Among 13 films with (001) faces that contain tin, we search for one with a surface energy of 0.437 J/m² within 0.040 J/m². Candidates are computed one by one using PET-OMat-S in UPET. From earlier calculations, the mean nearest-neighbour distance of every candidate is already known and is given in the following table.

| candidate | crystal structure | film | mean nearest-neighbour distance (Å) |
|---|---|---|---|
| SnTe(001) | rock salt | 12.6 Å | 2.988 |
| MnAl2ReSn2(001) | P-4m2 | 6.1 Å | 2.687 |
| SnS2(001) | Fd-3m | 5.2 Å | 2.495 |
| PtSnSe(001) | P2_13 | 12.7 Å | 2.565 |
| Ni3Sn2(001) | Pnma | 16.4 Å | 2.536 |
| PdSn(001) | Pnma | 12.6 Å | 2.704 |
| AuSn4(001) | Ccce | 9.8 Å | 2.813 |
| SnSb(001) | rock salt | 12.4 Å | 2.968 |
| SnSe(001) | rock salt | 9.0 Å | 2.927 |
| Zn2Ni3Sn2(001) | C2/m | 14.1 Å | 2.485 |
| Ga2Ni3Sn2(001) | C2/m | 14.7 Å | 2.460 |
| Ni3Sn4(001) | C2/m | 5.0 Å | 2.584 |
| Cu3Sn(001) | Pmmn | 9.6 Å | 2.597 |

For films with (001) faces that contain tin, earlier results show that a larger mean nearest-neighbour distance mostly goes with a lower surface energy. This trend guides the choice of the next candidate.

First in line is MnAl2ReSn2(001), with a surface energy of 0.726 J/m². Since the value is too high, AuSn4(001) is tried next, having a larger mean nearest-neighbour distance of 2.813 Å. It yields 0.412 J/m². Since this agrees with the target of 0.437 J/m², the search ends with this crystal.